We want the pressure at which the density of SnBi2P2I2 (R3m) reaches 7.630 g/cm³, within 0.040 g/cm³, and we find it with LDA calculations in SIESTA. Here the calculations cover 0, 1.5, 3 and 6 GPa and no other settings.

Our first try is at 1.5 GPa, and it comes out at 7.420 g/cm³.
Right now we are too low. Here the physics helps: pressure raises the density. That points us to 6 GPa, which gives 7.973 g/cm³.
We take a linear estimate through the last two runs: about 3.2 GPa. The nearest available setting, 3 GPa, gives 7.623 g/cm³.
That falls inside the tolerance around the target, and we are done after three runs.